Goal of this workflow: among 8 crystals of two elements, find one whose minimum direct gap is within 0.1 eV of 6.4 eV. The candidates are calculated one at a time in VASP at the vdW-DF2 level.

Earlier calculations give the mean nearest-neighbour distance of all candidates, collected in the following table.

| candidate | structure | mean nearest-neighbour distance (Å) |
|---|---|---|
| HgCl2 | Pnma | 2.3900 |
| Al2O3 | Cmc2_1 | 1.7482 |
| Se2C | Pa-3 | 1.7255 |
| CO2 | Pa-3 | 1.1761 |
| MgO | rock salt | 2.1380 |
| Al2O3 | R-3c | 1.8866 |
| Al2O3 | C2/m | 1.8161 |
| Mg2Si | antifluorite | 2.7708 |

The search draws on a trend seen in earlier results for crystals of two elements: a larger mean nearest-neighbour distance mostly comes with a smaller minimum direct gap.

To begin, we calculate Mg2Si and obtain 1.8 eV.

Below target. Going to a smaller mean nearest-neighbour distance, we calculate Se2C (1.7255 Å) and get 2.4 eV.

We need to go up, so we try CO2, whose mean nearest-neighbour distance of 1.1761 Å is smaller. The calculation gives 6.4 eV.

This is the crystal we were looking for, and the search ends here.